Matching a desired electron affinity within a set of films with (010) faces

We wish to identify which of 12 films with (010) faces comes within 0.100 eV of an electron affinity of 4.450 eV. Each candidate is calculated separately in CP2K 2026.2 with PBE. All structures had been relaxed beforehand, using PBEsol. Before we begin, it is helpful to see the band gap of each candidate. The values in the table come from earlier calculations.

```
candidate       crystal structure    film  band gap (eV)
YTaO4(010)                   P2/c  10.8 Å            4.2
AlInCu2O4(010)               C2/m   6.1 Å            0.4
AlIn2N3(010)                 Imm2  15.2 Å            0.6
LuTaO4(010)                  P2/c   5.4 Å            4.7
BaCSNCl(010)               P2_1/m   9.1 Å            4.0
Pt2GeCO2(010)                  Pc  10.8 Å            0.5
GeSnTeSe(010)                  Cm   4.2 Å            0.7
BaSeO3(010)                P2_1/m   5.6 Å            4.4
TiO2(010)                    Pbcn   8.2 Å            2.6
Al5As3P2(010)                  Cm   5.9 Å            0.3
LiYO2(010)                 P2_1/c  15.2 Å            3.1
KY2AgO4(010)                 C2/m   6.8 Å            2.6
```

Among films with (010) faces, a larger band gap has mostly gone together with a smaller electron affinity in earlier results. This helps us decide which candidate to try next. To begin with, we calculate Pt2GeCO2(010) and find an electron affinity of 5.637 eV. Since the value is too high, the next candidate should have a larger band gap. We take TiO2(010) (2.6 eV) and find 4.482 eV. This crystal meets the target within the tolerance, which concludes the search.